Among 16 crystals that contain phosphorus, we look for an effective hole mass of 0.70 mₑ within 0.09 mₑ, calculating one candidate after another with PBE in CP2K. Structures used here come from earlier relaxations with PBEsol.

Earlier calculations already provide the band gap for every candidate, listed here.

\begin{tabular}{lrr}
\hline
candidate & structure & band gap (eV) \\
\hline
Li5PO & F-43m & 0.66 \\
GaIn4AsP4 & Cm & 0.45 \\
Al10Sb5As2P3 & Pm & 0.64 \\
GaIn2P3 & Cm & 0.80 \\
B2PN & Cm & 0.89 \\
PbPN3 & Amm2 & 0.48 \\
LiZnPO4 & I-4 & 4.31 \\
Al10Sb3As2P5 & Pm & 0.70 \\
P2Te2O9 & Cc & 3.64 \\
Al3In2AsP4 & Imm2 & 1.54 \\
AlGa7As5P3 & Cm & 0.94 \\
B3P2N & Imm2 & 0.70 \\
AlGa7As5P3 & Pm & 0.99 \\
Si2P2O & Cmc2\_1 & 1.33 \\
ZrP2S6 & Fdd2 & 2.03 \\
GaIn6P7 & R3m & 0.51 \\
\hline
\end{tabular}

Among crystals that contain phosphorus, a larger band gap has mostly gone with a larger effective hole mass in earlier results, and the search uses this as a guide.

The first candidate is GaIn6P7, and its effective hole mass comes out as 0.14 mₑ. Since the value is below the target, we turn to Si2P2O, with a larger band gap of 1.33 eV. It returns 0.72 mₑ. This crystal falls within the tolerance and is therefore the match. The search took two runs.